### Matching a wanted minimum direct gap within crystals that contain selenium

Using PBE in ABINIT 10.8.3, we calculate the minimum direct gap of 11 crystals that contain selenium one after the other until one of them comes within 0.060 eV of 1.957 eV. Before these calculations, the structures were relaxed with a different method, PBEsol.

For every candidate we already know the mean atomic mass, as listed below.

```
candidate    structure  mean atomic mass (u)
ZrSe2         P4_2/nmc                  83.1
K2SeBr6          Fm-3m                  70.7
Zn2SeS           P-4m2                  60.4
Pb2SeS            P3m1                 131.4
Mg5SeS4          I-4m2                  32.9
Mg2Cd2TeSe3       P3m1                  79.7
Zn5SeS4          I-4m2                  53.4
CdPb3Se4          R-3m                 131.2
ZnCd5Se4S2        P3m1                  84.0
KLuHf2Se6         Amm2                 104.5
Cd5SnSe4S2        P3m1                  88.4
```

In crystals that contain selenium, as earlier results show, the minimum direct gap mostly decreases as the mean atomic mass becomes higher. This served as our guide in the search.

For Cd5SnSe4S2, the first candidate, the calculated minimum direct gap is 0.745 eV. Since the value is too low, the next choice is Mg5SeS4, with a lower mean atomic mass of 32.9 u. Its result is 3.077 eV. A linear estimate from the last two results gives a mean atomic mass of about 59.6 u. The closest remaining candidate is Zn2SeS, at 60.4 u. It gives 1.675 eV. The next candidate is chosen with a straight line through the last two results, which meets the target at a mean atomic mass of about 54.9 u. This is closest to Zn5SeS4 (53.4 u), which gives 1.928 eV. This crystal therefore meets the requirement, which completes the search after four runs.